**Searching crystals of space group R-3c for a wanted band gap**

The question is which of 11 crystals of space group R-3c has a band gap of 4.25 eV, within 0.10 eV. The band gap is calculated with PBE in ABINIT, one candidate at a time.

Earlier calculations already give the mean nearest-neighbour distance of every candidate. They are listed below.

```
candidate  mean nearest-neighbour distance (Å)
YGaO3                                    2.036
AlH3                                     1.725
ScBO3                                    1.536
Al2S3                                    2.393
ScInO3                                   2.073
AlInO3                                   1.963
YAlO3                                    1.973
AgSbO3                                   2.101
MgCO3                                    1.460
CaCO3                                    1.512
CdCO3                                    1.502
```

The choice of candidates rests on earlier results for crystals of space group R-3c: those with a larger mean nearest-neighbour distance mostly have a smaller band gap.

The first candidate is AlH3, with a band gap of 2.19 eV.

Below the target. MgCO3 has a smaller mean nearest-neighbour distance, 1.460 Å, and gives 5.04 eV.

A straight line through the last two results puts the target at a mean nearest-neighbour distance of about 1.533 Å. Of those left, ScBO3 comes nearest (1.536 Å), and it gives 4.22 eV.

ScBO3 gives 4.22 eV, which meets the target. The search took three runs.